Which of 9 crystals that contain bismuth has a Debye temperature of 327 K, within 9 K? I calculate the Debye temperature with PET-OMat-S in UPET, one candidate at a time.

The table below lists the volume per atom of each candidate, taken from earlier calculations.

```
candidate	structure	volume per atom (Å³)
Nb6BiSb	Pm-3	19.2
TiAl2BiO6	R3	10.6
Sr2Mg3CdBi2Sb2	Cm	31.9
ScRuBi2O6	R3	13.4
In2Ni6BiSb	Pmm2	16.3
KPbBi	Imma	37.0
Al3In2Bi5	R3m	36.2
RbBiTe2	R-3m	40.0
AgBiS	Pnma	29.0
```

In earlier results for crystals that contain bismuth, the volume per atom and the Debye temperature mostly move in opposite directions: a larger volume per atom usually means a lower Debye temperature. I let this guide the search. I start with Sr2Mg3CdBi2Sb2. The calculation gives 202 K. The result is below the target. I therefore choose Nb6BiSb, with a smaller volume per atom of 19.2 Å³, and get 267 K. Too low. The next candidate should have a smaller volume per atom, so I pick ScRuBi2O6 (13.4 Å³), which gives 328 K. This is the crystal I was after, which ends the search.